Question: at which biaxial strain in the (001) plane does the volume per atom of AlGa2As2P (I-4m2) reach 22.64 Å³, within 0.03 Å³? Answered by calculations with PET-MAD-S 1.6 in UPET. Runs can be set up at 0, +1, +2 and +3 %. Intermediate settings are not possible.

First run at +1 %: 22.20 Å³. The value is too low. Stretching a crystal usually gives it more volume, so the search moves to +3 %, which gives 22.65 Å³. The target was 22.64 Å³, and this result is within tolerance. Done. Interpolation between runs puts exactly 22.64 Å³ at about +2.96 %.